The question is which strain along [001] under uniaxial stress brings the transverse strain of B2PN (Cm) to 0.295 %, within 0.060 %. Calculations with PBE+D3(BJ) in Quantum ESPRESSO answer it. Runs are possible only at -2.4, -1.2, +1.2 and +2.4 %.

Starting at +2.4 % yields -0.567 %.

So far the result is too low. Since a crystal that is stretched in one direction usually shrinks across it, the next setting is +1.2 %. It gave -0.291 %.

Fitting a straight line to the last two points puts the target at about -1.3 %. The run at -1.2 %, the nearest option, gives 0.281 %.

This meets the target of 0.295 % within the tolerance. The search stops after three runs.

For reference, each run from the steps above is listed here in sequence.

| strain (%) | transverse strain (%) |
|---|---|
| 2.4 | -0.567 |
| 1.2 | -0.291 |
| -1.2 | 0.281 |